The aim is to find the biaxial strain in the (110) plane at which the band gap of Rb4ZrSe4 (P-43m) reaches 2.55 eV within 0.01 eV. Each run uses PBEsol in VASP. Only the settings -2, -1, 0, +1 and +2 % are available for calculation.

A first calculation at 0 % gives 2.63 eV. This value is too high. One run does not show which way to move, so a second run is made at −1 %. It gives 2.66 eV. A straight line through the last two runs reaches the target at about +2.7 %. The nearest available setting is +2 %, which gives 2.54 eV. The target is met within the tolerance. The search ends with this run.